Search among crystals of three elements for a target elastic constant C12

An elastic constant C12 of 28.1 GPa, within 7.0 GPa, is the target of this search among 15 crystals of three elements. For each candidate, the elastic constant C12 is obtained from a separate PBEsol calculation in VASP. For each candidate, the volume per atom obtained in earlier calculations is shown below.

| candidate | structure | volume per atom (Å³) |
|---|---|---|
| Na3LiO2 | R-3m | 18.174 |
| TiVC2 | P-4m2 | 11.928 |
| Ga3P2N | I-4m2 | 16.835 |
| YAg2Sn | Heusler | 20.603 |
| ZrMoC2 | P-6m2 | 11.186 |
| FeCo2Si | Heusler | 10.654 |
| Au2SnBi | P-6m2 | 23.936 |
| CsNbF6 | R-3 | 18.272 |
| AlNiCu2 | F-43m | 11.604 |
| BeAgSb | P6_3mc | 19.156 |
| Al2NiO4 | spinel | 9.387 |
| ScInNi2 | Heusler | 14.798 |
| BaPH | R3m | 23.532 |
| B5As2P3 | R3m | 12.369 |
| LiAl2Ir | Heusler | 13.463 |

In earlier results for crystals of three elements, the elastic constant C12 is mostly lower when the volume per atom is larger. The selection of candidates is based on this. The first candidate is FeCo2Si, for which an elastic constant C12 of 207.6 GPa is obtained. The last result exceeds the target. A candidate with a larger volume per atom is therefore calculated: BaPH (23.532 Å³), which yields 24.6 GPa. With this result inside the tolerance, the crystal is identified as the one sought, after two runs.